The problem is to find the thickness of a film with (001) faces at which the mean nearest-neighbour distance of HfC (rock salt) reaches 2.2723 Å, within 0.0010 Å. Calculations with PET-OMAD-S in UPET are used to answer it. Calculations are available only at the following settings: 6.9, 11.5, 16.1 and 20.7 Å.

We begin at 16.1 Å, which yields 2.2664 Å. The result lies below the target. To learn in which direction to move, we make a second run at 11.5 Å and obtain 2.2565 Å. The result moved away from the target. A run on the opposite side, at 20.7 Å, yields 2.2720 Å. This lies within the tolerance of the target, and the search ends here after three runs.

The runs described above are collected in the following table, in the order in which they were carried out.

```
thickness (Å)  mean nearest-neighbour distance (Å)
16.1                                        2.2664
11.5                                        2.2565
20.7                                        2.2720
```